The target is a density of 6.48 g/cm³, within 0.10 g/cm³, among 17 crystals that contain selenium. We evaluate the candidates singly with PBEsol in SIESTA.

The following table lists the mean atomic mass, known beforehand for every candidate.

| candidate | structure | mean atomic mass (u) |
|---|---|---|
| MgCd2Hg3Se6 | P3m1 | 110.39 |
| RbGaSeO | Pmm2 | 62.54 |
| Ga4SiGeSe2 | I-4 | 67.19 |
| HfSnSe4 | Cmmm | 102.18 |
| Hg4TeSe3 | Cm | 145.86 |
| Zn3Se2S | Immm | 64.36 |
| SiSe2 | P6_222 | 62.01 |
| Cd3Te2Se | P3m1 | 111.90 |
| LaCoSeO2 | Pmm2 | 61.76 |
| CdPb3Te2SeS | P1 | 137.53 |
| In2CdSe2S2 | C2 | 80.59 |
| NbAlSe2O2 | Cmmm | 51.64 |
| SrCu2SnSe4 | Ama2 | 81.16 |
| NaNbSe3 | R3c | 70.56 |
| CdSnSe2 | R-3m | 97.27 |
| Ge3SnSe3S5 | Cm | 61.15 |
| Zn3HgSe2S2 | P3m1 | 77.35 |

Earlier work on crystals that contain selenium shows the density mostly rising together with the mean atomic mass, so candidates with a higher mean atomic mass are expected to have a higher density.

The first candidate is SrCu2SnSe4, and its density comes out as 5.50 g/cm³. Too low. The next candidate, HfSnSe4, has a higher mean atomic mass (102.18 u) and yields 6.33 g/cm³. A linear estimate from the last two results suggests a mean atomic mass of about 105.98 u. Among those left, MgCd2Hg3Se6 is nearest, at 110.39 u. Its result is 6.42 g/cm³. This crystal meets 6.48 g/cm³, and the search concludes.